Which thickness of a film with (100) faces gives MgSiO3 (C2/m) the wanted electron affinity

At which thickness of a film with (100) faces does the electron affinity of MgSiO3 (C2/m) reach 3.56 eV, within 0.01 eV? We answer this with PBE calculations in VASP. The calculations can be run at 5.2, 10.4, 15.6 and 20.8 Å and at no other settings.

The search begins at 15.6 Å, with a result of 3.40 eV. This falls short of the target. A run at 10.4 Å is needed to see which way to go, and it yields 3.46 eV. The direction was right, the step too short. At 5.2 Å, further on, the result is 3.56 eV. The result lies within the tolerance, and the search ends after three runs.

For reference, the runs described above are listed here in order of execution.

```
thickness (Å),electron affinity (eV)
15.6,3.40
10.4,3.46
5.2,3.56
```